This section traces a search for the biaxial strain in the (0001) plane at which the volume per atom of Mg2SiGeO6 (R3) equals 9.716 Å³, within 0.010 Å³, based on rigid-ion Morse calculations performed in LAMMPS 22 Jul 2025. It should be kept in mind that the calculations were restricted to -0.5, 0, +0.5 and +1 %.

Starting at 0 %, the result is 9.581 Å³. The current value is too low, and the physics offers a clear guide here: stretching a crystal usually gives it more volume. Following this, the search turns to +0.5 %, where the value is 9.651 Å³. The last two runs, joined by a straight line, point to roughly +0.96 %. At +1 %, the closest setting available, the value is 9.722 Å³. That result is close enough to the target, so no further runs are needed. In total the search took three runs.